The aim is to find which of 14 crystals of space group I4mm has a mean nearest-neighbour distance of 2.82 Å, within 0.03 Å. The mean nearest-neighbour distance is calculated for one candidate at a time with PET-OMat-S in UPET. The following table gives the known mean atomic mass of each candidate.

| candidate | mean atomic mass (u) |
|---|---|
| Cu2Au2BiSb | 141.96 |
| Fe2Co2Pt3 | 116.40 |
| ZrTi3CrN5 | 35.69 |
| MnFe2CoNi6Pd6 | 76.01 |
| Al3InCo2Ni2 | 53.88 |
| AlCuPt | 95.20 |
| Pt3W4 | 188.66 |
| Sc2AlGa2N5 | 32.64 |
| Ti2VMo2N5 | 40.86 |
| AgAu5Pt6 | 188.60 |
| Al3NiCu | 40.64 |
| Al6CoCuMo | 42.26 |
| LuCo2GeSn | 96.84 |
| CaFe2AsP | 51.53 |

For crystals of space group I4mm, earlier results show that a higher mean atomic mass mostly goes with a larger mean nearest-neighbour distance, and the choice of candidates followed this trend. We start with CaFe2AsP, which gives a mean nearest-neighbour distance of 2.40 Å. Since the value is too low, the next candidate is Cu2Au2BiSb, with a higher mean atomic mass of 141.96 u. Its result is 2.74 Å. This is too low, so a crystal with a higher mean atomic mass is next: AgAu5Pt6, whose mean atomic mass is 188.60 u. It gives 2.82 Å. This is within the tolerance, and the search ended after three runs with this crystal.